The goal is the biaxial strain in the (001) plane at which ZnHgSeS (Pmm2) has a strain normal to the plane of -3.341 %, to within 0.300 %. Runs use Stillinger-Weber in LAMMPS. The calculations can be run at -3, -1.5, +1.5 and +3 % and at no other settings.

The first run, at -3 %, gives 3.520 %.

A crystal that is stretched in a plane usually gets thinner across it. With the value so far too high, the search continues at +1.5 %, which yields -1.743 %.

From a linear estimate the target lies at about +2.9 %. Running at the nearest setting, +3 %, yields -3.451 %.

This is within the tolerance, so the search ends.